This search aims to find which of 10 crystals of three elements reaches an effective electron mass of 0.358 mₑ, to within 0.050 mₑ. The calculations use PBEsol in the unnamed code, one crystal after another. Previous calculations supply the starting point here, namely the band gap of each candidate:

| candidate | band gap (eV) |
|---|---|
| Hf3TiO8 (Cmmm) | 1.68 |
| SnSiO4 (F-43m) | 2.96 |
| Ga4InP5 (R3m) | 1.10 |
| Zr3HfO8 (R-3m) | 3.37 |
| TaAgO3 (cubic perovskite) | 1.62 |
| CeSnO4 (P4/nmm) | 0.81 |
| YIn3C3 (P6_3/mmc) | 0.42 |
| BaSO4 (Cmcm) | 5.70 |
| Zn3HgS4 (P3m1) | 0.83 |
| ThZr2O6 (C2/m) | 4.39 |

Among crystals of three elements, the band gap and the effective electron mass tend to rise together in earlier results, so a larger band gap points to a larger effective electron mass. This helps decide where to look. For Hf3TiO8, the first crystal tried, the result is 1.312 mₑ. The value lies above the target. A smaller band gap is needed, and YIn3C3, with 0.42 eV, gives 0.080 mₑ. Joining the last two results with a straight line points to a band gap of about 0.70 eV. Among those still untried, CeSnO4 (0.81 eV) is nearest, and its result is 0.285 mₑ. A linear estimate places the target at a band gap of around 0.95 eV, so the next candidate is Zn3HgS4, whose band gap is 0.83 eV. It gives 0.124 mₑ. Zn3HgS4 breaks the rule of thumb by moving away from the target, so more than the band gap must be at work. The search continues nonetheless. Since the value is below the target, the search moves to a crystal with a larger band gap, namely TaAgO3 (1.62 eV), which gives 0.325 mₑ. With that, the target of 0.358 mₑ is met within the tolerance, and the search has found its crystal after five runs.